In this example we search among 14 crystals of space group P2_1/m. The goal is a band gap of 0.65 eV, within 0.10 eV. We run r2SCAN+rVV10 calculations in VASP 6.6.1, one candidate after another. Keep in mind how the structures were prepared. They were relaxed earlier with r2SCAN+D3(BJ). Each candidate has a known mean atomic mass. The following table lists them.

| candidate | mean atomic mass (u) |
|---|---|
| MgSnO2 | 44 |
| ZnSCl | 44 |
| ZrS3 | 47 |
| ReMoS4 | 68 |
| TiSe3 | 71 |
| TiTe3 | 108 |
| SnSeS | 77 |
| CdSnO2 | 66 |
| SbPO4 | 36 |
| MoTe2 | 117 |
| Mo2SeS3 | 61 |
| BiSbTe2Se | 133 |
| SbAsO4 | 43 |
| ZrSe3 | 82 |

Earlier work on crystals of space group P2_1/m gives us a hint. If the mean atomic mass is higher, the band gap is mostly smaller. We follow this hint when choosing.

The search starts at SbAsO4. There the band gap is 3.75 eV. This result is too high. So we pick a crystal with a higher mean atomic mass. We choose TiTe3, whose mean atomic mass is 108 u. It gives 0.00 eV. This result is too low. So we pick a crystal with a lower mean atomic mass. We choose ZrSe3, whose mean atomic mass is 82 u. It gives 0.60 eV. Here we have found the crystal we were looking for. No more candidates need checking.